Task: find the biaxial strain in its plane that gave GeSe (single layer) a minimum direct gap of 1.019 eV, to within 0.010 eV. The calculations were done with PBEsol in FLEUR MaX-R8.1. The available settings were 0, +0.75, +1.5 and +3 %, and no calculations were made between or beyond them.

A first run was made at 0 %. It gave 0.895 eV. With the first run at the end of the available range and its result too low, every remaining candidate lay on one side. We took +0.75 % next and obtained 0.957 eV. According to a straight line through the two latest points, the target lay near +1.50 %. A run at +1.5 %, as close to this as possible, gave 1.018 eV. The value was within the tolerance of the target, which ended the search.

The table below lists every run described above, in the order in which it was carried out.

```
strain (%)  minimum direct gap (eV)
0                             0.895
0.75                          0.957
1.5                           1.018
```